Selection by Young's modulus from crystals of space group Imm2 that contain sulfur

The task in this entry is to find, among 9 crystals of space group Imm2 that contain sulfur, one whose Young's modulus is 91.74 GPa within 2.00 GPa. Each candidate is calculated separately with Stillinger-Weber in LAMMPS 22 Jul 2025.

From earlier calculations, the candidates have the mean nearest-neighbour distances shown here.

```
candidate   mean nearest-neighbour distance (Å)
CdHg2Se2S                                  2.57
Hg5Te2Se2S                                 2.65
Hg3SeS2                                    2.55
Zn5Te2SeS2                                 2.47
Zn3Cd4S7                                   2.42
ZnHg4Se3S2                                 2.50
CdHg2Te2S                                  2.68
Cd4HgS5                                    2.53
Hg5Te4S                                    2.69
```

In earlier results for crystals of space group Imm2 that contain sulfur, crystals with a larger mean nearest-neighbour distance mostly had a lower Young's modulus. I rely on this when picking the next candidate.

The first candidate is ZnHg4Se3S2, and its Young's modulus comes out as 59.82 GPa.

The result stays under the target, so the next candidate should have a smaller mean nearest-neighbour distance. For Zn3Cd4S7, with 2.42 Å, I get 92.26 GPa.

This is the crystal I was looking for.